Objective: the pressure at which CoCu2Sn (Heusler) has a Fermi velocity of 4.201 ×10⁵ m/s, to within 0.020 ×10⁵ m/s. Method: LDA (VWN) as implemented in FLEUR. Structural relaxation was performed with r2SCAN before the property calculations. Calculations are available only at the following settings: 0, 2, 4 and 8 GPa.

At 0 GPa, the initial calculation yields 3.699 ×10⁵ m/s. With the first result, obtained at the end of the range, lying below the target, the remaining candidates all lie on one side. 4 GPa follows and yields 3.952 ×10⁵ m/s. Taking the last two results as linear gives about 7.9 GPa for the target. The nearest available setting is 8 GPa, with 4.196 ×10⁵ m/s. This agrees with the target within the tolerance. The search ends after three runs.